The task: find the strain along [110] under uniaxial stress at which the transverse strain of TiNb2N3 (I4/mmm) comes to 0.343 %, within 0.030 %. The runs use PBE in VASP 6.6.1. The choice of settings is fixed. Calculations can be done at -2, -1, +1 and +2 %, and at no other values.

First try: -1 %. This gives 0.158 %.

Here the result is too low. It is known that a crystal that is stretched in one direction usually shrinks across it. Following this, we try -2 %. It yields 0.330 %. The result matches 0.343 % within the tolerance. We stop here.